Calculations with PBE in Quantum ESPRESSO show at which thickness of a film with (001) faces the band gap of SiO2 (P4_12_12) comes to 3.71 eV, within 0.01 eV. The calculations can be done at 7.1, 8.9, 10.7 and 12.4 Å only.

The search begins at 7.1 Å, with a result of 3.59 eV. The search started from an extreme setting. That run gave a value that was too low. All remaining settings therefore lie on one side. The next choice was 8.9 Å, which gave 3.65 eV. The direction was right, the step too short. A run at 10.7 Å goes further and gives 3.71 eV. This meets the target of 3.71 eV within the tolerance. The search ends after three runs.